Worked problem: a target band gap among crystals of space group R-3m

From 11 crystals of space group R-3m, find one with a band gap of 3.93 eV, to within 0.05 eV. Candidates are calculated singly with rSCAN in VASP 6.6.1. For each candidate, earlier calculations provide the formation energy:

```
candidate  formation energy (eV/atom)
HgPbSe2                         -0.37
HgPbTe2                         -0.24
Pb2SeS                          -0.69
Ba2NCl                          -1.59
NaSbTe2                         -0.53
Hf3Ge3N8                        -0.90
RbTaN2                          -0.93
Ba2SbCl                         -1.87
HgPbS2                          -0.35
ZrHfO4                          -3.82
LiSbTe2                         -0.50
```

Since earlier results for crystals of space group R-3m mostly pair a higher formation energy with a smaller band gap, this trend directs the search.

Starting with Ba2NCl, the result is 1.24 eV. Below the target: a lower formation energy is needed, and ZrHfO4, at -3.82 eV/atom, gives 3.96 eV. That matches the target of 3.93 eV, and the search stops after two runs.